We want to find, among 11 crystals of two elements, one with a maximum zone-centre phonon frequency without LO shift of 413 cm⁻¹ (within 30 cm⁻¹). Each candidate is calculated in turn using r2SCAN in VASP.

The mean atomic mass is already known for every candidate, as listed below.

```
candidate	mean atomic mass (u)
CdN2 (P6/mmm)	47
Si7Ge (Amm2)	34
AgRu (CsCl type)	104
VPd (P4/mmm)	79
GaAs (wurtzite)	72
CuS (P4_2/mmc)	48
AlSe (I4/mcm)	53
SrMg (CsCl type)	56
TiS2 (P4_2/mnm)	37
Si9Sn (I-4)	37
WO3 (P6/mmm)	58
```

Among crystals of two elements, the earlier results show a trend: a higher mean atomic mass mostly comes with a lower maximum zone-centre phonon frequency without LO shift. This tells us where to look.

I started with Si7Ge, whose maximum zone-centre phonon frequency without LO shift comes out as 509 cm⁻¹. That is too high, so the next candidate should have a higher mean atomic mass: TiS2, with 37 u. It gives 404 cm⁻¹. This crystal matches the target within tolerance, which ends the search.